## Searching among cadmium-doped crystals for a target change in volume per atom

The task is to find which of 12 cadmium-doped crystals has a change in volume per atom of 1.180 %, within 0.090 %. The change in volume per atom is calculated one candidate at a time with r2SCAN in the unnamed code.

Here is the distance to the site's neighbours of each candidate, taken from earlier calculations:

```
candidate  crystal structure                                                                defect  mean distance to neighbours (Å)
Ag6Au7                  R-3m                                            Cd-doped, cell of 52 atoms                            3.243
AlPt3             Cu3Au type                                            Cd-doped, cell of 32 atoms                            2.818
Sc2O3                   C2/m                                            Cd-doped, cell of 45 atoms                            2.266
ZrO2                P4_2/nmc                                            Cd-doped, cell of 48 atoms                            2.190
Y3SnC                  Pm-3m                                            Cd-doped, cell of 40 atoms                            3.445
Al2GaP3                 P3m1                                            Cd-doped, cell of 24 atoms                            2.519
SrAl4O7                 C2/c                                            Cd-doped, cell of 48 atoms                            2.148
Al5Ni3                  C2/m                                            Cd-doped, cell of 32 atoms                            2.716
Ge                   diamond                                            Cd-doped, cell of 32 atoms                            2.565
SrAuSi3                 I4mm  Cd-doped, +0.75% biaxial strain in the (001) plane, cell of 45 atoms                            2.649
Ti2InN              P6_3/mmc                                            Cd-doped, cell of 32 atoms                            3.028
AlAgO2                Pna2_1                                            Cd-doped, cell of 32 atoms                            2.152
```

A helpful pattern from earlier work on cadmium-doped crystals is that those with a larger distance to the site's neighbours mostly have a smaller change in volume per atom. We can use that to decide which candidate to try.

1. For the first run I took Cd-doped Al5Ni3, and the result is 1.462 %.
2. Too high, so the next choice is a crystal whose distance to the site's neighbours is larger. That is Cd-doped AlPt3, at 2.818 Å, and it comes out at 1.163 %.

This crystal is the answer, since its result is within the tolerance of the target.